Runs with PBEsol in GPAW 26.7.0 are used to pin down the share of S replaced by Te at which the mean nearest-neighbour distance of Sn2SeS3 (single layer) equals 2.59 Å, to within 0.01 Å. We can run at 0, 16.7, 50, 83.3 and 100 % and at no other settings.

Starting at 50 %, the result is 2.69 Å. As the value is too high and a single run gives no direction, the next run is at 100 %. It comes out at 2.84 Å.

A straight line through the last two runs reaches the target at about 17 %. The nearest setting available is 16.7 %, which gives 2.62 Å. The last two runs, joined by a straight line, point to roughly 5 %. Running at 0 %, the nearest available, gives 2.59 Å. That is near enough to 2.59 Å. Search finished after four runs.